I wanted to find the pressure at which Zr2Hf3O10 (R-3m) had a minimum direct gap of 3.77 eV, to within 0.01 eV, and ran PBEsol calculations in VASP 6.6.1 to find it. The set of settings open to calculation was 0, 4, 8, 12 and 16 GPa, and nothing else.

Starting at 0 GPa, I got 3.64 eV.

The result from the first run, made at an end setting, was too low. Because no setting existed past that end, the search could only continue in one direction, and 8 GPa gave 3.73 eV.

The last two runs, joined by a straight line, pointed to about 11.6 GPa. The closest setting I could use was 12 GPa, and it gave 3.77 eV.

That was within the tolerance of the target, so the search stopped there.